### Finding the biaxial strain in the (001) plane at which LaS (rock salt) attains a chosen Drude plasma energy

The aim here is to find at which biaxial strain in the (001) plane the Drude plasma energy of LaS (rock salt) comes to 5.879 eV, within 0.009 eV. I answer this with r2SCAN calculations in the unnamed plane-wave code. Calculations can be carried out only at the following settings: -2.4, -1.6, -0.8 and 0 %.

My first run used −1.6 % and gave a value of 5.941 eV.

With the result above the target and no direction yet known, I tried −2.4 % next, which gave 6.012 eV.

From a linear estimate through the last two points, the target should lie at roughly −0.90 %. I chose −0.8 % as the nearest available setting, which gave 5.882 eV.

This lies within the tolerance around the target of 5.879 eV, so I ended the search after three runs.